Search among crystals of two elements by density

Among 13 crystals of two elements, the aim is a density of 5.417 g/cm³ within 0.200 g/cm³. Candidates are calculated one after another with PBE+D3 in SIESTA 5.4.2. Below, each candidate appears with its known mean atomic mass.

| candidate | structure | mean atomic mass (u) |
|---|---|---|
| ZnTe | P6_222 | 96.49 |
| InN | wurtzite | 64.41 |
| CuI | zinc blende | 95.22 |
| GaAs | wurtzite | 72.32 |
| RbBr | rock salt | 82.69 |
| BiF5 | I4/m | 50.66 |
| TeSe | C2 | 103.29 |
| AuBr | P4_2/ncm | 138.44 |
| Bi2Se3 | R-3m | 130.97 |
| RbF | rock salt | 52.23 |
| GeO2 | rutile | 34.88 |
| BeS | zinc blende | 20.54 |
| AlAs | wurtzite | 50.95 |

Since earlier results for crystals of two elements show a higher density mostly where the mean atomic mass is higher, the candidates are chosen with this in mind.

A first calculation, for Bi2Se3, yields a density of 7.420 g/cm³. Too high. Moving to a lower mean atomic mass, the next choice is CuI (95.22 u), which yields 5.604 g/cm³. With this crystal found, the search is complete after two runs.